Among 12 crystals that contain tellurium, one with a bulk modulus of 54.7 GPa is sought. The tolerance is 2.0 GPa. Calculations run one by one with MACE 0.3.16 and MACE-MPA-0. Earlier calculations provide the volume per atom for all candidates. The table gives them.

```json
[
  {"candidate": "SrMgTe2", "structure": "R-3m", "volume per atom (Å³)": 31.704},
  {"candidate": "AlAgTe2", "structure": "R3m", "volume per atom (Å³)": 31.955},
  {"candidate": "Zn4TeSe2S", "structure": "P3m1", "volume per atom (Å³)": 24.269},
  {"candidate": "Mg2ZnCdTe4", "structure": "R3m", "volume per atom (Å³)": 33.847},
  {"candidate": "KTe2O6", "structure": "Fd-3m", "volume per atom (Å³)": 16.082},
  {"candidate": "WMoTe2O12", "structure": "P4/mmm", "volume per atom (Å³)": 14.091},
  {"candidate": "Ag6SbPTe6", "structure": "R3m", "volume per atom (Å³)": 29.284},
  {"candidate": "MgZn5Te6", "structure": "Cm", "volume per atom (Å³)": 30.715},
  {"candidate": "Zn2CoTe3", "structure": "Imm2", "volume per atom (Å³)": 28.161},
  {"candidate": "Al3CuP2Te2", "structure": "P-4m2", "volume per atom (Å³)": 24.181},
  {"candidate": "Zn2TeSe", "structure": "P-6m2", "volume per atom (Å³)": 21.702},
  {"candidate": "Mg3Cd2Te2Se3", "structure": "R3m", "volume per atom (Å³)": 31.122}
]
```

This search draws on earlier results for crystals that contain tellurium. In those, the bulk modulus was mostly lower when the volume per atom was larger. The next candidate is chosen accordingly.

The calculation for MgZn5Te6 comes first. Its bulk modulus is 44.4 GPa. The target is higher. Hence Ag6SbPTe6 is tried, whose volume per atom is smaller at 29.284 Å³. Its value is 27.4 GPa. The calculation for Ag6SbPTe6 did not bring the target closer. Clearly the volume per atom does not decide alone. The search continues. A result that is too low calls for a smaller volume per atom. The candidate Zn4TeSe2S has 24.269 Å³. It yields 53.5 GPa. This crystal meets the target of 54.7 GPa. The search ends here.